In this example, runs with r2SCAN in VASP are made at different settings of biaxial strain in the (001) plane until the strain normal to the plane of Ba2IrO4 (I4/mmm) lies within 0.1 % of 1.3 %. The setting can take only the values -2, -1, +1 and +2 %, and each run uses one of these.

At −1 %, the starting point, the result is 0.6 %.

So far the value is too low. It is known that a crystal that is stretched in a plane usually gets thinner across it. The search therefore moves to −2 %, with the result 1.3 %. This agrees with the target of 1.3 % to within the tolerance, which ends the search after two runs.